Our aim was to identify, among 10 crystals that contain gold, a crystal with a density of states near the Fermi level of 0.48 states/eV per atom to within 0.03 states/eV per atom. Each candidate's density of states near the Fermi level was calculated in turn with rVV10 in VASP. All calculations start from structures that had previously been relaxed with PBEsol.

The table below gives the mean atomic mass of each candidate, which was known before the search began.

| candidate | mean atomic mass (u) |
|---|---|
| BaMnAu2 (P4/mmm) | 147 |
| TiCu2Au (P4/mmm) | 93 |
| GaAu (Pnma) | 133 |
| InAu2Pd3Sn2 (Pmm2) | 133 |
| V4Au5 (I4/mmm) | 132 |
| AlAuPd6 (P4/mmm) | 108 |
| MgAuPd6 (P4/mmm) | 107 |
| NiAu2Pd3Sn2 (Pmm2) | 126 |
| InAuPd6 (P4/mmm) | 119 |
| CdAuPd6 (P4/mmm) | 118 |

Earlier results for crystals that contain gold show that those with a higher mean atomic mass mostly have a lower density of states near the Fermi level, and this was used to guide the choice of candidates.

We began with MgAuPd6 and obtained a density of states near the Fermi level of 1.02 states/eV per atom. This is too high, so we turned next to a crystal with a higher mean atomic mass, namely GaAu, whose mean atomic mass is 133 u. It gave 0.24 states/eV per atom. Following a straight line through the previous two results, we looked for a mean atomic mass near 125 u. The best match left was NiAu2Pd3Sn2, with 126 u, and it gave 0.48 states/eV per atom. This is the crystal that was sought, so the search ended here after three runs.